I searched for the biaxial strain in the (110) plane that gives W3MoO12 (P4/mmm) a density of 6.421 g/cm³, accepting a deviation of 0.020 g/cm³. All runs used PBEsol with VASP. The available settings are limited to -2.4, -1.2, 0, +1.2 and +2.4 %, so the answer has to be taken from among these.

At +1.2 %, the calculation gives 6.240 g/cm³. Because stretching a crystal usually lowers its density, and the current value is too low, the appropriate next step is 0 %. The run there gives 6.332 g/cm³. Drawing a straight line through the two most recent points puts the target near −1.2 %, so the next run is at −1.2 %, the closest setting available, and it yields 6.426 g/cm³. This agrees with 6.421 g/cm³ within the tolerance, so no further runs are needed.